Which of 11 crystals that contain iridium has a density of 17.4 g/cm³, within 0.4 g/cm³? To find out, we calculate the density with PBEsol in the unnamed code for one candidate after another. For all candidates the mean atomic mass is already known. It is listed here.

```
candidate      structure  mean atomic mass (u)
Sr3Ir2O7            Ccce                  63.3
CoNiIrSi6           Imm2                  53.2
Fe2NiIr           P4/mmm                  90.7
TaCuIr2           P4/mmm                 157.2
Ir2W         cubic Laves                 189.4
CoPtIrRu            P4mm                 136.8
CoRhIr2             C2/m                 136.6
MnCoIr              Imma                 102.0
IrAs2             P2_1/c                 114.0
Ti3Ir3SiGe2           P3                  99.3
PtIrSi2           P2_1/m                 110.9
```

Among crystals that contain iridium, a higher mean atomic mass has mostly gone with a higher density in earlier results. We use this to pick the next candidate. The first candidate is PtIrSi2, whose density comes out at 12.7 g/cm³. The value lies below the target. The next candidate, TaCuIr2, has a higher mean atomic mass of 157.2 u and yields 18.4 g/cm³. A straight line through the two latest results meets the target at a mean atomic mass of about 149.1 u, so the next candidate is CoPtIrRu, at 136.8 u. It yields 17.1 g/cm³. This crystal meets the target of 17.4 g/cm³, and the search stops after three runs.